We want to find the biaxial strain in the (0001) plane that brings the minimum direct gap of ZnS (P6_3mc) to 2.209 eV, give or take 0.020 eV, using PBEsol in SIESTA. Structural relaxation was done in a separate step with r2SCAN, ahead of these calculations. Runs can be done at -1.2, 0, +1.2 and +2.4 %, but not at any setting in between or beyond.

We start at 0 % and get 2.338 eV.

Since the result is too high and the direction is not yet known, we make a second run at −1.2 %. The result is 2.368 eV.

The step made things worse, so the next run is at +1.2 %, in the opposite direction, and gives 2.198 eV.

This result is close enough, so no further runs are needed.

Between the runs, an interpolated estimate for exactly 2.209 eV is about +1.11 %.

Here is the full list of runs, kept in the order in which we made them.

```
strain (%)	minimum direct gap (eV)
0	2.338
-1.2	2.368
1.2	2.198
```